### A target ionisation energy among films with (11-20) faces

The target is an ionisation energy of 5.441 eV, with a tolerance of 0.060 eV, among 11 films with (11-20) faces. Each candidate is calculated in turn with PBE in VASP. Earlier calculations give the mean nearest-neighbour distance for every candidate, as listed here.

```
candidate         crystal structure    film  mean nearest-neighbour distance (Å)
MgSiO3(11-20)                   R-3   4.8 Å                                1.771
ZnAlInS4(11-20)                 R3m   9.9 Å                                2.347
GaInAsN(11-20)                 P3m1   5.6 Å                                2.172
Mg2PCl(11-20)                  P3m1   9.9 Å                                2.491
Al2AsP(11-20)                   R3m  17.9 Å                                2.394
GaInBiAs(11-20)                 R3m   6.7 Å                                2.606
ZnO(11-20)                 wurtzite   4.9 Å                                1.919
Ga5As4P(11-20)                  R3m   6.0 Å                                2.444
KYS2(11-20)                    R-3m   4.1 Å                                2.741
SrMg2Bi2(11-20)               P-3m1   4.8 Å                                2.998
AlIn4As4P(11-20)                R3m   8.6 Å                                2.570
```

Earlier results for films with (11-20) faces show that those with a larger mean nearest-neighbour distance mostly have a lower ionisation energy. This guides the choice of candidates. A first calculation for Mg2PCl(11-20) yields an ionisation energy of 5.047 eV. That is too low, so a crystal with a smaller mean nearest-neighbour distance comes next: ZnAlInS4(11-20), with 2.347 Å. It gives 5.759 eV. The last two results, joined by a straight line, point to a mean nearest-neighbour distance near 2.411 Å. Next is Al2AsP(11-20), whose mean nearest-neighbour distance of 2.394 Å is the closest remaining. The result is 5.436 eV. With this result, the search has found its crystal.